The band gap of CdH2O2 (P-3m1) is to be brought to 3.259 eV, within 0.006 eV, by a suitable choice of biaxial strain in the (0001) plane. The calculations use HSE06@PBE in GPAW 26.7.0. The calculations start from structures that had been relaxed beforehand with PBE+D3(BJ). Only the settings -2.4, -1.6, -0.8 and 0 % are available for runs.

At 0 %, the first run yields 3.217 eV. The first run used a setting at one end of the available range, and its result was too low. Only settings on one side of it remain, so the next run uses −1.6 %, which gives 3.300 eV.

Drawing a straight line through the two latest points puts the target at roughly −0.81 %. At −0.8 %, the nearest available setting, the result is 3.258 eV. This meets the target of 3.259 eV within the tolerance, and no further runs are needed.